Target: a change in volume per atom of 1.9 %, within 0.3 %, among 10 cerium-doped crystals. Each candidate is calculated separately with PBE in VASP.

Here is the distance to the site's neighbours for each candidate, taken from earlier calculations.

```json
[
  {"candidate": "La2O3", "crystal structure": "P-3m1", "defect": "Ce-doped, cell of 30 atoms", "mean distance to neighbours (Å)": 2.5127},
  {"candidate": "AlGaO3", "crystal structure": "R32", "defect": "Ce-doped, cell of 40 atoms", "mean distance to neighbours (Å)": 2.3306},
  {"candidate": "LaC2", "crystal structure": "I4/mmm", "defect": "Ce-doped, cell of 24 atoms", "mean distance to neighbours (Å)": 2.7661},
  {"candidate": "Si3N4", "crystal structure": "P6_3/m", "defect": "Ce-doped, cell of 28 atoms", "mean distance to neighbours (Å)": 2.1306},
  {"candidate": "Si5GeN8", "crystal structure": "R-3m", "defect": "Ce-doped, cell of 56 atoms", "mean distance to neighbours (Å)": 2.1247},
  {"candidate": "In2O3", "crystal structure": "Ia-3", "defect": "Ce-doped, cell of 40 atoms", "mean distance to neighbours (Å)": 2.2914},
  {"candidate": "Si3Ge3N8", "crystal structure": "P-6", "defect": "Ce-doped, cell of 28 atoms", "mean distance to neighbours (Å)": 2.1446},
  {"candidate": "LaB4C2", "crystal structure": "Amm2", "defect": "Ce-doped, cell of 28 atoms", "mean distance to neighbours (Å)": 2.9822},
  {"candidate": "LaAgO2", "crystal structure": "R-3m", "defect": "Ce-doped, cell of 28 atoms", "mean distance to neighbours (Å)": 2.3876},
  {"candidate": "Cs2LiLuCl6", "crystal structure": "Fm-3m", "defect": "Ce-doped, cell of 40 atoms", "mean distance to neighbours (Å)": 2.7505}
]
```

Earlier results for cerium-doped crystals show that those with a larger distance to the site's neighbours mostly have a smaller change in volume per atom. That guides which candidate to try.

Starting with Ce-doped Si3N4, the calculated change in volume per atom is 6.7 %. That's too high, so next is a crystal with a larger distance to the site's neighbours: Ce-doped La2O3, at 2.5127 Å. It gives −0.4 %. A straight line through the last two results puts the target at a distance to the site's neighbours of about 2.3889 Å. Among the remaining candidates, Ce-doped LaAgO2 comes nearest, at 2.3876 Å. It gives −0.7 %. With Ce-doped LaAgO2, the result moved off target despite its distance to the site's neighbours. The search goes on. Next comes Ce-doped Si3Ge3N8, chosen for its smaller distance to the site's neighbours of 2.1446 Å because the last result was too low, and it yields 6.6 %. A linear estimate from the two most recent results suggests a distance to the site's neighbours of approximately 2.3011 Å. The nearest remaining candidate is Ce-doped In2O3, with 2.2914 Å, which yields 2.1 %. That matches the target of 1.9 %, and the search is done after five runs.